**Which of the crystals of space group I4/mmm that contain vanadium has the wanted volume per atom**

This search looks among 11 crystals of space group I4/mmm that contain vanadium for one with a volume per atom of 17.63 Å³, within 0.30 Å³. Candidates are calculated one by one with PET-MAD-S 1.6 in UPET 0.3.1.

The candidates and their known mean atomic masses are listed below.

```
candidate	mean atomic mass (u)
Ti3VC4	30.32
V4Ag5	82.57
V2In	72.23
HfVGe	100.69
ZrV3N4	37.51
V2Sn	73.53
Nb7V	87.66
V4Au5	132.07
V2S5	37.45
Nb2V3C5	39.87
TiV2N3	31.96
```

Earlier results for crystals of space group I4/mmm that contain vanadium show a trend. Those with a higher mean atomic mass mostly have a larger volume per atom. We use this to guide the choice.

We start with Ti3VC4, which gives 9.94 Å³. Too low. A crystal with a higher mean atomic mass is next. V2Sn has 73.53 u and gives 15.78 Å³. Joining the last two results by a straight line points to a mean atomic mass near 87.22 u. Nb7V is nearest among those left, with 87.66 u, and gives 17.66 Å³. This is the crystal we were looking for. No more candidates are needed.